**Setting the surface energy of ZnSiN2 (R3m) by varying the thickness of a film with (11-20) faces**

Our question concerns ZnSiN2 (R3m): which thickness of a film with (11-20) faces yields a surface energy of 1.543 J/m² within 0.020 J/m²? We proceed by running PBEsol calculations in GPAW 26.7.0. Since calculations could be done at 4.6, 6.1, 7.7 and 9.2 Å only, the question must be answered among these values.

At 7.7 Å, the starting point, the result is 1.286 J/m². Too low so far. Since one run alone does not show which way to go, a second one follows at 6.1 Å, yielding 1.295 J/m².

The step helped but was too small, so we continue to 4.6 Å and find 1.552 J/m². This is within the tolerance, so the search ends here.